We look for the biaxial strain in the (010) plane that brings the mean nearest-neighbour distance of Al3In5N8 (C2/m) to 2.1904 Å, allowing a tolerance of 0.0002 Å. The calculations use SevenNet-l3i5 in SevenNet. Calculations are available only at -0.5, 0, +0.5 and +1 %, so the answer has to be one of these settings.

Starting at 0 %, we find 2.1855 Å. At present the result is too low. We know that stretching a crystal usually moves its atoms apart, and this points towards +0.5 %. That setting gives 2.1898 Å.

Still short of the target, we push on to +1 %, where the result is 2.1903 Å. That is close enough to 2.1904 Å, and the search stops after three runs.